# Adjusting strain along [111] under uniaxial stress in Al (fcc) until the Fermi velocity matches the target

Using revPBE in PySCF 2.15.1, I vary the strain along [111] under uniaxial stress until the Fermi velocity of Al (fcc) is 14.98 ×10⁵ m/s to within 0.02 ×10⁵ m/s. The structures are not relaxed at this level. I took them from a PBEsol relaxation done beforehand. My runs have to be done at one of -2, -1, 0, +1 and +2 %.

I started at 0 % and got 15.11 ×10⁵ m/s. That is too high, and one run does not tell me which way to go, so I made a second run at +1 %. It gives 15.18 ×10⁵ m/s. Drawing a straight line through the last two points puts the target near -1.9 %. At -2 %, the nearest available, the result is 14.87 ×10⁵ m/s. The last two runs, joined by a straight line, point to about -0.9 %. The closest I can take is -1 %, which gives 14.99 ×10⁵ m/s. Close enough to 14.98 ×10⁵ m/s. Search done.